## Which pressure gives K2Se (antifluorite) the density we want?

At which pressure does the density of K2Se (antifluorite) reach 2.806 g/cm³, within 0.020 g/cm³? We answer this with PBEsol calculations in Quantum ESPRESSO 7.5. You can only run the calculation at the following settings: 0, 1, 2 and 4 GPa.

The first run, at 0 GPa, gives 2.393 g/cm³. So far the value is too low. Since pressure raises the density, the next run uses 1 GPa, which gives 2.515 g/cm³. From a straight line through the last two points, the target should lie near 3.4 GPa. The closest setting we can use is 4 GPa, and there the result is 2.799 g/cm³. That is close enough to the target of 2.806 g/cm³, and we stop after three runs.